The mean nearest-neighbour distance of InTlTe2 (I4/mcm) was to be brought to 3.021 Å, within 0.002 Å, by choice of the biaxial strain in the (100) plane. The runs used r2SCAN in VASP. Only the settings -3, -2, -1 and 0 % were available for the runs.

The run at 0 % came first and gave 3.035 Å. The value so far was too high. Since stretching a crystal usually moves its atoms apart, the next run used −1 %, which gave 3.022 Å. This was close enough to 3.021 Å, and the search was closed after two runs.